Our search covers 14 crystals that contain niobium. The target is a formation energy of −2.53 eV/atom with a tolerance of 0.10 eV/atom. Each step is one calculation with r2SCAN in VASP 6.6.1. We start from values found in earlier calculations. The following table gives the volume per atom for each candidate.

```
candidate,volume per atom (Å³)
NbWMo6 (Pmmm),15.976
CaNbNO2 (P4mm),13.716
NaNbO3 (R-3),12.755
K2TaNbO6 (P4mm),12.850
NbW (CsCl type),16.846
TiNbGe4 (F222),16.092
Nb2Pd3Te8 (Pbam),28.140
TaNbP2 (Imm2),15.841
Ti3NbN4 (Pm-3m),9.961
Nb5Ag3 (C2/m),17.793
Nb12Al2GaSn (Fm-3),17.626
Ba3ZrNb2O9 (P4/mmm),14.141
NbAlO4 (Cmmm),10.302
Nb2VPO10 (Pm),13.646
```

In earlier results for crystals that contain niobium, crystals with a larger volume per atom mostly show a higher formation energy. The choice of candidate follows this trend.

1. We begin with NaNbO3. Its formation energy comes out as −2.80 eV/atom.
2. Too low. To bring the value up, we move to a larger volume per atom. The next candidate is CaNbNO2 with 13.716 Å³, and it gives −2.54 eV/atom.

We are now within the tolerance, so this is the crystal the search was meant to find.